A crystal with a set bulk modulus among crystals that contain platinum

Looking among 12 crystals that contain platinum for a bulk modulus of 60.66 GPa within 1.00 GPa. Bulk modulus is calculated for one candidate at a time, with PBE+D3(BJ) in VASP.

The table gives the formation energy of each candidate, taken from earlier calculations.

```
candidate	formation energy (eV/atom)
PtSn2S6 (P-3m1)	-0.4976
Pt3Te2 (I4/mmm)	-0.0600
TiPtS4 (P2/m)	-0.8475
TiPtSe2S2 (P2/m)	-0.7546
Hf2PtSnS8 (P2/m)	-1.1001
PtSnS4 (P2/m)	-0.5106
PtSnTe4 (P-3m1)	-0.2734
PtAs2 (P-3m1)	-0.1974
PtAsBr (P3m1)	-0.3257
PtTeSe (P3m1)	-0.3840
PtS2 (CdI2 type)	-0.4644
HfPtSe3S (P3m1)	-0.9300
```

The choice is guided by earlier results for crystals that contain platinum: where the formation energy is higher, the bulk modulus is mostly higher.

First candidate: PtTeSe, bulk modulus 75.58 GPa.

To bring the result down, PtSnS4 was tried, having a lower formation energy of −0.5106 eV/atom. It gives 45.40 GPa.

By a straight line through the last two points, the target lies near −0.4466 eV/atom in formation energy. PtS2 (−0.4644 eV/atom) is nearest and gives 61.30 GPa.

This crystal lies within tolerance of the target, and the search is complete.